What strain along [100] under uniaxial stress brings the transverse strain of SnSiO4 (C2) to 0.19 %, within 0.01 %? This was settled by calculations with PET-OMat-S, using UPET 0.3.1. Only -2, -1, +1 and +2 % are available as settings for these runs.

The first run, at +1 %, gave -0.03 %.

The run so far gave a value that is too low, and a crystal that is stretched in one direction usually shrinks across it. This points towards -2 %, which was run next and gave 0.19 %. The tolerance is met by this value, so the search was concluded.